The question is: what biaxial strain in the (0001) plane brings the elastic constant C11 of SrHgO2 (R-3m) to 77.93 GPa, to within 0.40 GPa? The calculations use PBEsol in Quantum ESPRESSO 7.5. The available settings are -1.5, -0.75, 0, +0.75 and +1.5 %. Values between them cannot be run.

Run 1 is at -1.5 % and gives 81.83 GPa. The result of the first run, made at the edge of the range of settings, was above the target. This leaves settings on one side only. Of these, 0 % is run next, with the result 77.89 GPa. No further runs are needed, because this value is within the tolerance. In total, the search took two runs. An interpolation between the runs places exactly 77.93 GPa at about -0.015 %.